# Selecting from crystals that contain oxygen by band gap

Task: among 11 crystals that contain oxygen, identify one whose band gap is 2.871 eV to within 0.100 eV. The band gap is obtained with optB88-vdW calculations in Quantum ESPRESSO 7.5, one crystal at a time. The crystal structures had previously been relaxed with r2SCAN. Each candidate's mean atomic mass is already available and is listed here.

```
candidate,mean atomic mass (u)
WCO (C2/m),70.6
InO (I4/mmm),65.4
SrCu2O2 (I4_1/amd),49.3
BaCu2O2 (I4_1/amd),59.3
In2O3 (Pbcn),55.5
Zr2HfTiO8 (P-1),44.7
HfSiGeO6 (P2),41.7
Zr3HfO8 (I-42m),48.3
Mg3Zn3Cd2O8 (Cm),38.9
SiGeSnO6 (P2),35.0
Ga2O3 (Pbcn),37.5
```

We are guided by earlier results for crystals that contain oxygen: where the mean atomic mass is higher, the band gap is mostly smaller.

The calculation for In2O3, taken first, gives 0.974 eV. The value is too low. Moving to a lower mean atomic mass, Mg3Zn3Cd2O8 (38.9 u) gives 0.735 eV. Against expectation, Mg3Zn3Cd2O8 moved away from the target. The mean atomic mass is therefore not decisive on its own. The search continues. Since the value falls short of the target, we choose a lower mean atomic mass: SiGeSnO6 (35.0 u), which gives 2.935 eV. That is close enough to the target, so this crystal is the answer.